We look for the biaxial strain in the (0001) plane at which GaAlN2 (P3m1) has a minimum direct gap of 2.75 eV. A deviation of up to 0.01 eV is accepted. Each run is a PBE calculation with Quantum ESPRESSO. Runs can be done at -1.5, -0.75, 0, +0.75 and +1.5 % and nowhere else. Any answer has to come from one of these settings.

The first run, at 0 %, gives 2.69 eV. Too low so far. We do not yet know which way to move, so we test −1.5 %. This gives 2.75 eV. That is within the tolerance of the target. The search ends here.